Which of 12 crystals that contain lithium has a maximum zone-centre phonon frequency without LO shift of 837.35 cm⁻¹, within 20.00 cm⁻¹? I calculate the maximum zone-centre phonon frequency without LO shift with PBE in the unnamed plane-wave code, one candidate at a time. The table gives the volume per atom of each candidate, taken from earlier calculations.

| candidate | structure | volume per atom (Å³) |
|---|---|---|
| Li2NbVO6 | R-3 | 10.09 |
| Ca2LiOsO6 | Fm-3m | 11.49 |
| LiTaS2 | P6_3/mmc | 18.83 |
| KLiPdBr4 | Pmmm | 31.09 |
| NaLiO | I4/mmm | 14.76 |
| Li2TaPO6 | R-3 | 9.12 |
| Li2ZrTeO6 | R3 | 11.05 |
| LiTa2HO6 | R3 | 9.88 |
| LiCuS | P6_3/mmc | 15.16 |
| LiInO | P4/mmm | 13.84 |
| LiAgCl2 | Pmn2_1 | 24.15 |
| Li4CuAgSb2 | R3m | 17.17 |

I chose candidates with this in mind: among crystals that contain lithium, earlier results show that the maximum zone-centre phonon frequency without LO shift is mostly lower where the volume per atom is larger.

1. I start with NaLiO, whose maximum zone-centre phonon frequency without LO shift comes out at 560.95 cm⁻¹.
2. The result is too low. I move to a smaller volume per atom and try Li2TaPO6 (9.12 Å³), which gives 901.26 cm⁻¹.
3. A linear estimate gives a volume per atom of about 10.18 Å³. The nearest remaining candidate is Li2NbVO6 with 10.09 Å³, and its result is 839.18 cm⁻¹.

So this crystal is the one I was looking for, found after three runs.